Among 10 crystals with the rock-salt structure that contain tellurium, one with a band gap of 1.938 eV, within 0.080 eV, was sought. Candidates were calculated one after another with r2SCAN, using GPAW. Below, each candidate is listed with its volume per atom, taken from earlier calculations.

| candidate | volume per atom (Å³) |
|---|---|
| SrTe | 37.64 |
| InTe | 30.07 |
| CaTe | 32.60 |
| LaTe | 34.13 |
| BaTe | 44.32 |
| CdTe | 27.95 |
| RhTe | 20.27 |
| MgTe | 26.31 |
| GeTe | 26.44 |
| AlTe | 24.86 |

In earlier results for crystals with the rock-salt structure that contain tellurium, those with a larger volume per atom tended to have a larger band gap. Candidates were chosen with this in mind. RhTe was calculated first. Its band gap was 0.000 eV. To raise the value, LaTe was calculated next, its volume per atom being 34.13 Å³ and thus larger. The result was 0.000 eV. Too low. The search moved to a larger volume per atom and chose BaTe, at 44.32 Å³, which gave 1.959 eV. As this crystal met the target of 1.938 eV, it was taken as the result of the search.